# Screening crystals of space group P-3m1 by minimum direct gap

The question is which of the 10 crystals of space group P-3m1 reaches a minimum direct gap of 0.5 eV within 0.1 eV. Each candidate gets its own calculation with rev-vdW-DF2 in Quantum ESPRESSO 7.5.

Earlier calculations give the mean nearest-neighbour distance for each candidate. They are listed below.

| candidate | mean nearest-neighbour distance (Å) |
|---|---|
| ZrHf4Se10 | 2.68 |
| Sc2GeSb2Te7 | 2.96 |
| BeTe | 2.46 |
| Mg2Al2Te2S3 | 2.44 |
| In2SeS | 2.61 |
| Al2SeS | 2.40 |
| Ga2SeS | 2.42 |
| ZrSn2S6 | 2.58 |
| HfPtS4 | 2.47 |
| ZrPtS4 | 2.48 |

Earlier results for crystals of space group P-3m1 show that a larger mean nearest-neighbour distance mostly goes with a smaller minimum direct gap. This guides the choice among the candidates. The first candidate is ZrSn2S6. Its minimum direct gap comes out at 1.4 eV. That is too high. The next candidate has a larger mean nearest-neighbour distance. It is ZrHf4Se10, at 2.68 Å, and it gives 1.1 eV. The result is above the target, so a crystal with a larger mean nearest-neighbour distance comes next. This is Sc2GeSb2Te7, with 2.96 Å. Its result is 0.5 eV. This crystal matches the target. The search ends after three runs.